## Looking through crystals that contain antimony for a target formation energy

To find, among 9 crystals that contain antimony, the one with a formation energy of -1.078 eV/atom, within 0.040 eV/atom, I calculated the candidates one by one using PBEsol in CP2K.

For every candidate the mean atomic mass was already available, as the table below shows.

| candidate | mean atomic mass (u) |
|---|---|
| Ni3Sn2Sb2 (Cm) | 93.9 |
| GaInSb2 (Cc) | 107.0 |
| Ga4SbAs3 (P3m1) | 78.2 |
| Li2SbAsO6 (R-3) | 30.7 |
| NbSbSe4 (Cmmm) | 88.4 |
| GaInSbP (Pmm2) | 84.3 |
| InSb (R-3m) | 118.3 |
| InNi2SbO6 (R3) | 45.0 |
| LiSbS2 (C2/c) | 48.2 |

Earlier results for crystals that contain antimony show that those with a higher mean atomic mass mostly have a higher formation energy, and I used this to guide the choice.

1. For GaInSb2, the first one I calculated, the result was -0.037 eV/atom.
2. Since the result was above the target, I moved to LiSbS2, with a lower mean atomic mass of 48.2 u, and got -0.729 eV/atom.
3. To bring the value down, the next candidate needed a lower mean atomic mass, so I took Li2SbAsO6 (30.7 u), which gave -1.526 eV/atom.
4. The last two results, joined by a straight line, point to a mean atomic mass of about 40.5 u. Among the remaining crystals InNi2SbO6 is closest, with 45.0 u, and it gave -1.063 eV/atom.

That makes this crystal the one being looked for, and the search stops here.